**Films with (110) faces that contain silver selected by their work function**

One by one, 11 films with (110) faces that contain silver are calculated with PBEsol in VASP, with the goal of finding a work function of 3.60 eV within 0.06 eV.

As a starting point, the following table gives the mean nearest-neighbour distance of each candidate, taken from earlier calculations.

| candidate | crystal structure | film | mean nearest-neighbour distance (Å) |
|---|---|---|---|
| La2ScAg3(110) | – | 7 Å, La at the surface | 2.889 |
| Al3Ag2(110) | – | 7 Å, Ag at the surface | 2.690 |
| Mg2AgPt(110) | P4/mmm | 8.8 Å | 2.693 |
| Ti4CuAg(110) | P4/mmm | 8.2 Å | 2.650 |
| NiAg(110) | CsCl type | 17.0 Å | 2.568 |
| AgSe(110) | zinc blende | 6.2 Å | 2.494 |
| ScAg(110) | CsCl type | 7.2 Å | 2.857 |
| LiScAg2(110) | – | 10 Å, Li at the surface | 2.792 |
| AgRh4(110) | – | 13 Å, Ag at the surface | 2.649 |
| MgAg(110) | CsCl type | 13.9 Å | 2.817 |
| In3Ag2(110) | – | 13 Å, Ag at the surface | 2.876 |

For films with (110) faces that contain silver, earlier results indicate that the work function is mostly smaller where the mean nearest-neighbour distance is larger. This relation helps in choosing which candidate to try.

We begin with Mg2AgPt(110), for which the calculation gives 4.08 eV. This is too high, so a crystal with a larger mean nearest-neighbour distance is chosen next: MgAg(110), with a mean nearest-neighbour distance of 2.817 Å. It gives 4.13 eV. Against the guiding tendency, MgAg(110) ends up further from the target, a reminder that the mean nearest-neighbour distance is not all that counts. We carry on. As the value is too high, the next candidate should have a larger mean nearest-neighbour distance. For La2ScAg3(110), with 2.889 Å, the calculation gives 2.74 eV. The last two results, joined by a straight line, point to a mean nearest-neighbour distance of about 2.844 Å. We take ScAg(110), whose mean nearest-neighbour distance of 2.857 Å is closest, and obtain 3.59 eV. Since this result falls within the tolerance, this is the crystal that was sought, found after four runs.